The formation energy of 11 crystals of space group Cm is calculated one by one with PBE in SIESTA until one comes within 0.1000 eV/atom of -2.5733 eV/atom.

For each candidate, the volume per atom is already known from earlier calculations and is given below.

| candidate | volume per atom (Å³) |
|---|---|
| Si3Ge8SnPb2 | 26.77 |
| CsLiMoO4 | 23.35 |
| Al6SbAs3P2 | 23.92 |
| Si4GeSn3 | 26.77 |
| BaCaBi2Sb2 | 35.81 |
| Zr2Hf2CN3 | 12.25 |
| AlGaIn4N6 | 14.51 |
| Ba2FeNiF8 | 15.42 |
| InB2PN2 | 15.76 |
| Al5In3Sb4As2P2 | 28.32 |
| LuAlGa2O6 | 11.94 |

For crystals of space group Cm, earlier results indicate that the volume per atom and the formation energy tend to rise together: a larger volume per atom mostly means a higher formation energy. The choice of candidates follows this.

1. For the first candidate, Si3Ge8SnPb2, the calculated formation energy is 0.1509 eV/atom.
2. The result is too high. Turning to a smaller volume per atom, the next candidate is LuAlGa2O6 (11.94 Å³), which gives -2.5219 eV/atom.

This is the crystal sought, since its result meets the target of -2.5733 eV/atom.